The aim here is to find the biaxial strain in the (0001) plane for which YAlN2 (P3m1) has a strain normal to the plane of -3.04 %, to within 0.30 %. Calculations were carried out with MACE at the MACE-MPA-0+D3(BJ) level. Runs are available at -3, -1.5, +1.5 and +3 % and at no other settings.

The first run, at -1.5 %, gives 1.32 %. Given that a crystal that is stretched in a plane usually gets thinner across it, and that the value found so far is too high, the search continues at +3 %. The result there is -2.88 %. This meets the target within the tolerance, and the search is therefore complete.